# Finding a crystal among crystals of space group I-4 that has the wanted mean nearest-neighbour distance

To find a mean nearest-neighbour distance of 2.14 Å within 0.03 Å among 10 crystals of space group I-4, we calculated the candidates one at a time with optB88-vdW in SIESTA 5.4.2.

The mean atomic mass is already known for every candidate and is listed below.

| candidate | mean atomic mass (u) |
|---|---|
| Hg2GeSe4 | 113 |
| ZrHfTi2O8 | 41 |
| BaSrNbBiO6 | 62 |
| Mg2GeSe4 | 62 |
| Ca2SiGeN4 | 30 |
| Zn2GaPN4 | 36 |
| Cd2SnPbP4 | 84 |
| CaMgInAgSe4 | 75 |
| Mg2SiGeN4 | 26 |
| AlAg2BS4 | 48 |

In earlier results for crystals of space group I-4, the ones with a higher mean atomic mass have mostly had a larger mean nearest-neighbour distance too. We use this to pick the next candidate.

Starting with CaMgInAgSe4, we get 2.64 Å. The result is above the target, so the next candidate should have a lower mean atomic mass. Ca2SiGeN4, with 30 u, comes out at 1.96 Å. Going by a linear estimate through the last two results, the target needs a mean atomic mass of about 42 u. Next is ZrHfTi2O8, closest at 41 u, which gives 1.91 Å. Against the rule of thumb, ZrHfTi2O8 moved the result away from the target. The mean atomic mass clearly isn't the whole story, so the search goes on. Since that is too low, we pick BaSrNbBiO6, whose mean atomic mass is higher at 62 u. Its result is 2.18 Å. Since that is too high, we pick AlAg2BS4, whose mean atomic mass is lower at 48 u. Its result is 2.16 Å. That fits, so the search stops with this crystal.